**Search over strain along [001] under uniaxial stress for a target mean nearest-neighbour distance in Ba2SrTi3O9 (Pm)**

The target is a mean nearest-neighbour distance of 2.0635 Å ± 0.0006 Å for Ba2SrTi3O9 (Pm). The strain along [001] under uniaxial stress is varied, and each setting is evaluated with SevenNet-l3i5 in SevenNet. No settings other than -2.4, -1.2, 0, +1.2 and +2.4 % are accessible in the calculations.

At +1.2 %, the first calculation yielded 2.0615 Å. Being below the target, this value calls for a second run to show which way to go. At 0 %, 2.0631 Å was obtained. The target of 2.0635 Å is thereby met within the tolerance, and the search was stopped.